**Matching a target density among crystals that contain zinc**

Among 12 crystals that contain zinc, one with a density of 3.7 g/cm³, within 0.1 g/cm³, was sought. Candidates were calculated one after another with PET-OMat-S, using UPET 0.3.1.

Each candidate's mean atomic mass had been known before the search and is given here.

| candidate | structure | mean atomic mass (u) |
|---|---|---|
| Zn4CdFeAu2 | R-3m | 103.0 |
| MgZnSi2O6 | Cm | 24.2 |
| ZnCu2SnSe3S | P1 | 72.5 |
| ZnGeAsP | R3m | 61.0 |
| Zn5Cd2Te6S | R3m | 96.4 |
| Mg2Zn3Te5 | R3m | 88.3 |
| Zn3TeS2 | P3m1 | 64.6 |
| ZnCd4Se2S3 | Imm2 | 76.9 |
| Zn4Be2Te3Se3 | Cm | 74.9 |
| ZnIn2Te3Se | Cm | 108.1 |
| LiZnN | half-Heusler | 28.8 |
| Mg3Zn3Se4S2 | Pmn2_1 | 54.1 |

The choice of candidates followed earlier results for crystals that contain zinc, in which a higher mean atomic mass mostly came with a higher density.

The first candidate was ZnCu2SnSe3S, whose density came out as 5.2 g/cm³.

Too high. The search moved to a lower mean atomic mass and chose Mg3Zn3Se4S2, at 54.1 u, which gave 3.7 g/cm³.

This was the crystal sought, and the search ended after two runs.